Let's find, for SiGeSn2O8 (Cmm2), the biaxial strain in the (010) plane at which the maximum zone-centre phonon frequency without LO shift is 774 cm⁻¹, allowing 4 cm⁻¹ either way. The calculations are done with MACE-MPA-0 in MACE 0.3.16. Before guessing, remember that the setting can only be -1.5, 0, +1.5 and +3 %, because those are the runs we are able to do.

At 0 %, the first calculation comes out at 800 cm⁻¹. The result is too high. To find out which way to go, we need a second point, taken at −1.5 %, and it comes out at 844 cm⁻¹. Put a straight line through the last two results and it crosses the target around +0.9 %. The closest setting on offer is +1.5 %, which gives 776 cm⁻¹. Here the result is inside the tolerance, and the search is done after three runs.

Putting it all together, this table has each run in sequence, first to last.

| strain (%) | max. phonon at Γ, no LO shift (cm⁻¹) |
|---|---|
| 0 | 800 |
| −1.5 | 844 |
| 1.5 | 776 |